Finding the wanted maximum zone-centre phonon frequency without LO shift among crystals of two elements

Using SevenNet-l3i5+D3(BJ) in SevenNet, we calculate the maximum zone-centre phonon frequency without LO shift of 13 crystals of two elements one at a time until one lies within 20 cm⁻¹ of 103 cm⁻¹. The table below lists the volume per atom of each candidate from earlier calculations.

```
candidate	structure	volume per atom (Å³)
GaAs	wurtzite	22.892
MoS2	P6_3/mmc	17.443
K3Bi	Fm-3m	38.882
SnSe2	CdI2 type	26.200
WS2	R3m	17.317
SiCl3	C2/m	29.358
PtS2	CdI2 type	17.679
SiO2	P3_121	12.616
In2O3	R3m	13.759
GaP	wurtzite	20.205
AlP	zinc blende	20.204
S3Cl2	P2_1/c	22.873
InTe	P-6m2	34.933
```

For crystals of two elements, earlier results link a larger volume per atom to a lower maximum zone-centre phonon frequency without LO shift in most cases. The choice of candidates follows this rule.

Starting with SiCl3, we get 570 cm⁻¹. Since the value is above the target, the next choice is K3Bi, whose volume per atom is larger at 38.882 Å³. The result is 113 cm⁻¹. The search ends with this crystal, which meets the target after two runs.